The question is at which biaxial strain in the (0001) plane the density of In7Ni4Sb (R3m) reaches 7.83 g/cm³. A tolerance of 0.02 g/cm³ is allowed. Calculations with PBE in VASP answer it. Only the following settings can be computed: -1.2, 0, +1.2 and +2.4 %.

A run at 0 % comes first. It returns 7.89 g/cm³. The value so far is too high. We know that stretching a crystal usually lowers its density. The next setting is therefore +2.4 %. It gives 7.70 g/cm³.

From the last two runs, a straight line gives about +0.8 %. We take +1.2 %, the nearest setting. It returns 7.80 g/cm³. The settings 0 % and +1.2 % are neighbours. The target 7.83 g/cm³ lies between their results. Neither result is within the tolerance. The closest is +1.2 %, with 7.80 g/cm³. A straight line between the two results reaches the target at about +0.8 %.